# Tuning the mean nearest-neighbour distance of Al2GaInO6 (R3) by pressure

We look for the pressure at which the mean nearest-neighbour distance of Al2GaInO6 (R3) reaches 1.922 Å, within 0.001 Å, using PBE in VASP. Runs can only be done at 0, 2, 4 and 6 GPa.

The first run, at 0 GPa, gives 1.939 Å. Next comes 2 GPa, chosen because pressure usually brings the atoms closer together and the value so far is too high. This run gives 1.933 Å.

From a straight line through the two latest results, the target should lie near 5.7 GPa. The closest setting, 6 GPa, gives 1.922 Å. Since this falls within the tolerance, no further run is needed.